Find the pressure for which the lattice parameter c of MgGeO3 (R-3) equals 13.39 Å, within 0.02 Å. The calculations use PET-OMAD-S and run in UPET. The allowed settings are 0, 4, 8 and 12 GPa. We cannot run a calculation at any other setting.

We start at 0 GPa. The result is 13.77 Å. The value so far is too high. We know that pressure usually shortens the lattice parameters. So the next setting is 8 GPa, on the side this points to. It gives 13.50 Å.

Fit a straight line to the last two points. The target falls at about 11.3 GPa. So the next run is at 12 GPa. It gives 13.39 Å. That is within the tolerance, and no further run is needed.